Using PBEsol in VASP, I looked for the biaxial strain in the (110) plane at which the mean nearest-neighbour distance of GaIn3N4 (P-43m) equals 2.070 Å to within 0.001 Å. Only the following settings could be computed: 0, +1.2, +2.4 and +3.6 %.

At 0 %, the result is 2.042 Å.

So far the value was too low. It is well established that stretching a crystal usually moves its atoms apart, so the next setting to try was +1.2 %, and it gave 2.050 Å.

A straight line through the last two runs reaches the target at about +4.2 %. The nearest setting available is +3.6 %, and it gives 2.070 Å.

This falls within the tolerance, and I stopped there.

For completeness, here are all the runs described above, in the order I made them.

```
strain (%)	mean nearest-neighbour distance (Å)
0	2.042
1.2	2.050
3.6	2.070
```